Search for a wanted minimum direct gap among crystals that contain arsenic

Among 10 crystals that contain arsenic, the task is to find one with a minimum direct gap of 1.7 eV, within 0.1 eV. The minimum direct gap is calculated with HSE06 in VASP 6.6.1, one candidate at a time. Structural relaxation was done in advance with PBEsol, and these calculations start from the relaxed structures.

The known mean atomic mass of all candidates is listed below.

\begin{tabular}{lrr}
\hline
candidate & structure & mean atomic mass (u) \\
\hline
BaCaAsI & Pmm2 & 95 \\
CaCdAsBr & P-6m2 & 77 \\
Al6Sb5As & Pm & 70 \\
Ga3AlAs4 & P-43m & 67 \\
Al2InSbAs2 & Imm2 & 73 \\
Ga5AsP4 & I-4 & 55 \\
AlIn4As5 & I-4m2 & 86 \\
GaInAsP & Pmm2 & 73 \\
Ca4As2O & I4/mmm & 47 \\
BiAsO4 & I-4 & 58 \\
\hline
\end{tabular}

The selection is guided by a trend seen in earlier results for crystals that contain arsenic: a higher mean atomic mass mostly comes with a smaller minimum direct gap.

The search begins with AlIn4As5. Its minimum direct gap is 0.9 eV.

That is too low. A candidate with a lower mean atomic mass is needed, so CaCdAsBr (77 u) comes next and gives 0.6 eV.

For CaCdAsBr, the value moved away from the target rather than toward it. The mean atomic mass is therefore not all that counts, and the search goes on. Since the value is too low, the next choice is Ga3AlAs4, with a lower mean atomic mass of 67 u. The result is 1.7 eV.

That value is close enough to 1.7 eV, so this crystal is the one sought, found after three runs.